The question here is the share of Zr replaced by Hf at which Zr2Ga (I4/mcm) attains a density of 6.992 g/cm³, within 0.300 g/cm³, and it is answered by calculations with PET-OMAD-S in UPET 0.3.1. Runs could be performed at 0, 25, 50, 75 and 100 % and at no other settings.

To begin with, a run at 25 % gives 8.370 g/cm³. This is too high, and one run does not show which way to go, so a second run is made at 75 %. It gives 11.001 g/cm³. The last step went the wrong way, so the next run is at 0 %, on the other side. It gives 7.084 g/cm³. That result is within the tolerance, and no further runs were needed.